# The transverse speed of sound of crystals that contain oxygen: a search for a given value

Among 13 crystals that contain oxygen, a crystal with a transverse speed of sound of 2.3 km/s within 0.1 km/s is sought. The candidates are calculated one after another with HSE06 in the unnamed code.

For all candidates the mean atomic mass is available beforehand, as given below.

| candidate | mean atomic mass (u) |
|---|---|
| BaSr2CaSb2O (I4mm) | 87.5 |
| ScIn2Cu3O6 (C2/m) | 46.8 |
| NbO2 (I4_1/amd) | 41.6 |
| ZnO (wurtzite) | 40.7 |
| La2TaN3O (Immm) | 73.8 |
| PNO (I2_12_12_1) | 20.3 |
| Sr4MnCuO6 (C2/m) | 47.1 |
| SrYFe2O5 (P4/mmm) | 40.9 |
| Y3MgO (Pm-3m) | 61.4 |
| MgSb2O6 (C2/m) | 40.4 |
| CaHgO2 (R-3m) | 68.2 |
| Sc2O3 (Pnma) | 27.6 |
| Ba2AgSbO6 (I4/m) | 60.0 |

For crystals that contain oxygen, it is known from earlier results that the transverse speed of sound is mostly lower where the mean atomic mass is higher. This relation served as a guide in the search.

The search is begun with Y3MgO, giving 3.4 km/s. This result is too high, so a crystal with a higher mean atomic mass is taken next: BaSr2CaSb2O, with a mean atomic mass of 87.5 u. It gives 2.3 km/s. The target of 2.3 km/s is reached within the tolerance, and the search was completed after two runs with this crystal.